Among 9 crystals of three elements, we look for one with an effective electron mass within 0.030 mₑ of 0.461 mₑ. Calculations with LDA in Quantum ESPRESSO 7.5 are run for one candidate at a time. The geometry of each crystal was taken from a previous relaxation with PBE+D3(BJ). Earlier calculations give the minimum direct gap of each candidate, as listed in the table below.

| candidate | minimum direct gap (eV) |
|---|---|
| Sn3Se4S2 (R3) | 0.7 |
| ZrPtS4 (P2/m) | 0.7 |
| W4Te3Se5 (P3m1) | 1.0 |
| Ga3P3H2 (R3m) | 1.3 |
| HfNCl (R-3m) | 2.5 |
| HfCdCl6 (R3) | 3.5 |
| Al4Se3S (P3m1) | 2.0 |
| Mo2TeSe3 (P3m1) | 1.1 |
| HfPtS4 (P2/m) | 0.8 |

Earlier results for crystals of three elements show that those with a larger minimum direct gap mostly have a larger effective electron mass. This guides the choice. For the first candidate, Ga3P3H2, the calculation gives 0.196 mₑ. To bring the value up, we pick a crystal whose minimum direct gap is larger: Al4Se3S, at 2.0 eV. The result is 0.467 mₑ. This crystal meets the target of 0.461 mₑ within the tolerance, so it is the one we wanted.